Task: among 11 crystals that contain nitrogen, find one with a bulk modulus of 123.85 GPa, within 7.00 GPa. I compute one candidate at a time, using PET-OMat-S in UPET. The volume per atom of every candidate is already known from earlier calculations. I list them here.

<table>
<tr><th>candidate</th><th>structure</th><th>volume per atom (Å³)</th></tr>
<tr><td>Nb3AlC2N2</td><td>Cm</td><td>11.04</td></tr>
<tr><td>V5C2N3</td><td>R-3m</td><td>8.88</td></tr>
<tr><td>ZrHf4TiN6</td><td>C2/m</td><td>11.45</td></tr>
<tr><td>HfTiSnN3</td><td>I4mm</td><td>11.95</td></tr>
<tr><td>Cu3N</td><td>ReO3 type</td><td>13.84</td></tr>
<tr><td>Hf3Ta5N8</td><td>Pmm2</td><td>11.05</td></tr>
<tr><td>Ga5AsP3N</td><td>Cm</td><td>19.27</td></tr>
<tr><td>ZrTa2N3</td><td>P-3m1</td><td>11.22</td></tr>
<tr><td>Sc3GaN4</td><td>Pmmm</td><td>11.17</td></tr>
<tr><td>Al2PN</td><td>R-3m</td><td>11.99</td></tr>
<tr><td>Zr2Hf2C3N</td><td>R-3m</td><td>12.61</td></tr>
</table>

My choice follows earlier results for crystals that contain nitrogen, in which the bulk modulus is mostly lower where the volume per atom is larger. Starting with V5C2N3: 283.22 GPa. Too high. Moving to a larger volume per atom, the next choice is Cu3N (13.84 Å³), which yields 122.62 GPa. This crystal fits, which ends the search.